The aim of this part of the work was to locate the pressure for which the mean nearest-neighbour distance of TiO2 (I4_1/amd) equals 1.938 Å within a tolerance of 0.001 Å. The calculations were carried out with rSCAN in VASP 6.6.1. Since runs are possible only at 0, 3, 6, 9 and 12 GPa, the answer is restricted to these values.

An initial calculation at 9 GPa yields 1.915 Å. It is known that pressure usually brings the atoms closer together. As the current result was too low, this pointed to 3 GPa as the next setting, and the run there gave 1.929 Å.

The straight line defined by the last two results crosses the target at approximately -0.9 GPa, so the next run was made at 0 GPa, the nearest available setting. It yields 1.937 Å. The result is thus within the tolerance, and the search concluded after three runs in total.